The biaxial strain in the (010) plane at which HfNb3O8 (Immm) reaches a target density

For HfNb3O8 (Immm), we search for the biaxial strain in the (010) plane that gives a density of 6.76 g/cm³ within 0.02 g/cm³. The calculations use r2SCAN in VASP. Only the settings 0, +1.2, +2.4 and +3.6 % are open to calculation.

We start at +1.2 % and obtain 6.64 g/cm³.

The current result is too low. It is known that stretching a crystal usually lowers its density. The search accordingly steps to 0 %, where the value becomes 6.76 g/cm³.

This lies within the tolerance of the target, so the search ends.